Finding a crystal with the right density among crystals of space group P6_3/mmc

We have 12 crystals of space group P6_3/mmc and want the one whose density is 7.1 g/cm³, within 0.4 g/cm³. Each candidate gets its own PBE calculation in the unnamed code, one after another. The table below gives the mean atomic mass, which we already have for each candidate.

```
candidate  mean atomic mass (u)
In                       114.82
Li                         6.94
CaZrN                     48.44
LiH3                       2.49
BeH                        5.01
Ti2TeS                    63.85
SnSe3                     88.91
Ir2Ru                    161.84
GeBi3                    174.89
Sb2As2C                   81.08
Sn3As                    107.76
LiNbSe2                   64.45
```

For crystals of space group P6_3/mmc, earlier results show that the mean atomic mass and the density mostly rise together, with a higher mean atomic mass going along with a higher density, and that guides the search.

1. Beginning with Ir2Ru, we get a density of 18.8 g/cm³.
2. The result is too high, so a crystal with a lower mean atomic mass comes next: Li, with a mean atomic mass of 6.94 u. It gives 0.6 g/cm³.
3. The linear estimate from the last two results is a mean atomic mass of about 62.26 u. Of those left, Ti2TeS is nearest, with 63.85 u, and it comes out at 5.8 g/cm³.
4. A straight line through the last two results puts the target at a mean atomic mass of about 78.08 u. Among the candidates left, Sb2As2C comes nearest with 81.08 u, and it gives 4.7 g/cm³.
5. The result for Sb2As2C moved away from the target, against the rule of thumb, so the mean atomic mass isn't the whole story. Still, the search goes on. We're below the target, so we pick In, whose mean atomic mass of 114.82 u is higher. That gives 6.9 g/cm³.

So the search stops here, since this crystal is the one we were after, found after five runs.